At which pressure does the mean nearest-neighbour distance of Cs2CuSbF6 (P4/mmm) reach 2.319 Å, within 0.003 Å? PBEsol calculations in VASP 6.6.1 answer this. No setting other than 0, 2.5, 5 and 10 GPa can be run.

We start at 0 GPa and obtain 2.327 Å. So far the result is too high, and pressure usually brings the atoms closer together. The search therefore moves to 2.5 GPa and obtains 2.317 Å. That meets the target 2.319 Å within the tolerance. Search complete after two runs.